The question addressed by these LDA calculations in VASP 6.6.1 is at which number of layers the band gap of WSe2 (P6_3/mmc) equals 1.08 eV, within a tolerance of 0.02 eV. The crystal structures used here had been relaxed beforehand with rVV10. Only the settings 1, 2, 3 and 4 layers were available for the runs.

Starting from 1 layer, the first result is 1.50 eV.

The opening run sat at one end of the available settings, and the value it produced was too high. The remaining candidates all lie on one side, so 2 layers comes next. Its result is 1.27 eV.

Since the change was in the right direction but too small, the next calculation goes further, to 3 layers, and gives 1.09 eV.

That value is close enough to the target of 1.08 eV, and no further runs are needed.

All runs are collected in the following table in the order in which they were carried out.

| layers | band gap (eV) |
|---|---|
| 1 | 1.50 |
| 2 | 1.27 |
| 3 | 1.09 |